Screening films that contain antimony for a wanted ionisation energy

The question for this entry: which of 10 films that contain antimony has an ionisation energy of 5.01 eV, within 0.06 eV? We calculate the ionisation energy with WC in SIESTA, one candidate at a time.

The following table collects the band gap of the candidates from earlier calculations.

| candidate | crystal structure | film | band gap (eV) |
|---|---|---|---|
| CdSb(001) | Pbca | 8.5 Å | 0.637 |
| MgGeSb2(11-20) | P3m1 | 4.4 Å | 0.847 |
| SrCuSb(11-20) | P6_3/mmc | 8.9 Å | 0.961 |
| NaZnSb(100) | P4/nmm | 4.4 Å | 0.520 |
| AlInSbN(11-20) | P3m1 | 3.9 Å | 1.506 |
| AlInSbN3(100) | – | 10 Å, Sb at the surface | 1.920 |
| LuScBiSb(11-20) | R3m | 4.3 Å | 0.389 |
| Sn2SbCl(11-20) | R-3m | 4.5 Å | 0.203 |
| Sn2Sb2Se5(010) | Cm | 5.9 Å | 1.051 |
| In2SbAs(11-20) | R3m | 4.5 Å | 1.351 |

To pick candidates we lean on earlier results for films that contain antimony: those with a larger band gap mostly have a higher ionisation energy.

First up is LuScBiSb(11-20), with a result of 4.21 eV.

To bring the value up we choose a larger band gap: Sn2Sb2Se5(010) has 1.051 eV and gives 4.72 eV.

The linear estimate says a band gap of about 1.427 eV. We pick In2SbAs(11-20), whose band gap of 1.351 eV is the closest available, and obtain 4.92 eV.

A straight line through the last two results puts the target at a band gap of about 1.486 eV. Of the candidates left, AlInSbN(11-20) comes nearest (1.506 eV), and it gives 4.99 eV.

This is close enough to the target of 5.01 eV, and the search ends with this crystal after four runs.